Adjusting share of Si replaced by Ge to set the lattice parameter a of SiO2 (P6_3/mmc)

The aim was a lattice parameter a of 5.7365 Å for SiO2 (P6_3/mmc), with a tolerance of 0.0200 Å, reached by varying the share of Si replaced by Ge. All runs were done in VASP at the revPBE+D3(BJ) level. Runs were available for 0, 25, 50, 75 and 100 %, and only for these.

A first run was made at 0 %. It gave 5.2698 Å. With the first run at the end of the range and its value too low, only one direction was left to search. The run at 25 % followed and returned 5.3715 Å. The direction was right but the target was not yet reached, so a run at 75 % followed, giving 5.5988 Å. Since the last step had not gone far enough, the search continued to 100 %. The result was 5.7238 Å. The result lay within the tolerance of the target, so no further runs were made.